Finding the share of Se replaced by Te that gives LiAlSe2 (I-42d) a chosen density

Here we search for the share of Se replaced by Te that brings the density of LiAlSe2 (I-42d) to 3.887 g/cm³, to within 0.030 g/cm³. Each trial is a calculation with HSE06 in the unnamed plane-wave code. Only 0, 25, 75 and 100 % are available as settings for the runs, and any answer must be chosen from among them.

To get started, we calculate at 25 % and obtain 3.624 g/cm³. That lies below the target, and one run alone cannot tell us the direction. A second run at 100 % gives 4.006 g/cm³. The last two runs define a straight line that crosses the target at around 77 %. At 75 %, the closest setting to that, the result is 3.906 g/cm³. That result is close enough to the target, 3.887 g/cm³, and the search ends after three runs.

For reference, here are all of these runs again, in the order they were made.

| share replaced (%) | density (g/cm³) |
|---|---|
| 25 | 3.624 |
| 100 | 4.006 |
| 75 | 3.906 |